## Controlling the maximum zone-centre vibration frequency of PbS (rock salt) with the share of Pb replaced by Cd

The question is at which share of Pb replaced by Cd the maximum zone-centre vibration frequency of PbS (rock salt) reaches 239.8 cm⁻¹, within 4.0 cm⁻¹. I answered it with PBEsol calculations in the unnamed plane-wave code. We can run the calculations at 0, 25, 50, 75 and 100 % and at no other setting.

A first calculation at 50 % returns 192.1 cm⁻¹. This falls short of the target. A second run at 75 % is needed to see which way to move, and it gives 231.6 cm⁻¹.

That moved toward the target without reaching it, so the next run is at 100 %. It gives 253.4 cm⁻¹. No available setting hits 239.8 cm⁻¹ within the tolerance. The target falls between 75 % and 100 %, and of these 75 % comes closest with 231.6 cm⁻¹. Linear interpolation between them puts the target at roughly 84 %.